Using PET-OMat-S in UPET, runs at several settings of the biaxial strain in the (001) plane are made until the maximum zone-centre phonon frequency without LO shift of HfO2 (rutile) lies within 6.0 cm⁻¹ of 742.9 cm⁻¹. The available settings are limited to -3, -1.5, 0, +1.5 and +3 %.

A first calculation at 0 % gives 774.5 cm⁻¹.

The value is above the target. Since a single run gives no direction, a second run follows at +1.5 %, with 746.6 cm⁻¹.

The target value 742.9 cm⁻¹ is reached within the tolerance, which ends the search.